Search among crystals of three elements for a target transverse speed of sound

The task is to pick out, from 11 crystals of three elements, a crystal whose transverse speed of sound is 4.440 km/s within 0.100 km/s. Candidates are run one after another with MACE-MPA-0 in MACE. Table of volumes per atom for the candidates, taken from earlier calculations:

| candidate | structure | volume per atom (Å³) |
|---|---|---|
| TiNbGe | P-62m | 16.26 |
| Sn3SeS2 | P-3m1 | 26.00 |
| GeSn3O8 | C2/m | 11.80 |
| Th2Au3Pd | P-6m2 | 22.68 |
| Ni2CuSn | Pmmm | 13.34 |
| MgCu4P2 | P4_2/mnm | 13.82 |
| CrMo2N3 | R32 | 9.42 |
| LiInGe | half-Heusler | 21.53 |
| Si7GeC8 | R3m | 10.76 |
| Pd5Pt3Si4 | P3m1 | 15.38 |
| CrMoC2 | P-3m1 | 9.48 |

Guide for the search: among crystals of three elements, the volume per atom and the transverse speed of sound have mostly moved in opposite directions in earlier results, a larger volume per atom going with a lower transverse speed of sound. Started with GeSn3O8. Its transverse speed of sound comes out at 3.777 km/s. Result below target. Next candidate CrMo2N3, whose volume per atom of 9.42 Å³ is smaller. It gives 4.407 km/s. Match found: this is the crystal that was looked for. Search closed.